Searching among crystals of space group Amm2 that contain sulfur for a chosen formation energy

This study searches among 10 crystals of space group Amm2 that contain sulfur for one with a formation energy of -0.68 eV/atom, to within 0.04 eV/atom, calculating candidates one by one with PBEsol in GPAW.

For all candidates, the mean atomic mass is known in advance, as shown below.

| candidate | mean atomic mass (u) |
|---|---|
| Zn4Te2SeS | 78.5 |
| AuBiS2 | 117.5 |
| Ag5PS4Cl2 | 64.1 |
| AgGaS2 | 60.4 |
| Mn2SeSO8 | 29.1 |
| TaNbS5 | 62.0 |
| ZnCd3S4 | 66.4 |
| AgBiS2 | 95.2 |
| CuBiS2 | 84.2 |
| Mg3ZnSO3 | 27.3 |

In earlier results for crystals of space group Amm2 that contain sulfur, candidates with a higher mean atomic mass have mostly had a higher formation energy. This is used here to narrow the choice. For Zn4Te2SeS, the first candidate, the result is -0.53 eV/atom. The value is above the target. The next candidate therefore has a lower mean atomic mass: ZnCd3S4, at 66.4 u, gives -0.67 eV/atom. That value is close enough to the target of -0.68 eV/atom, so this crystal is the one sought.